This section asks what biaxial strain in the (110) plane brings the density of WC (rock salt) to 16.040 g/cm³. A tolerance of 0.010 g/cm³ applies, and the calculations use PBEsol in the unnamed plane-wave code. No settings other than -1.5, -1, -0.5 and 0 % can be run.

At -0.5 %, the first calculation gives 15.941 g/cm³. The value so far is too low. It is known that stretching a crystal usually lowers its density. The next run therefore uses -1.5 %, which gives 16.126 g/cm³. Fitting a straight line through the last two runs suggests about -1.04 %. At -1 %, the nearest available setting, the value is 16.034 g/cm³. This lies within the tolerance of the target, and the search ends.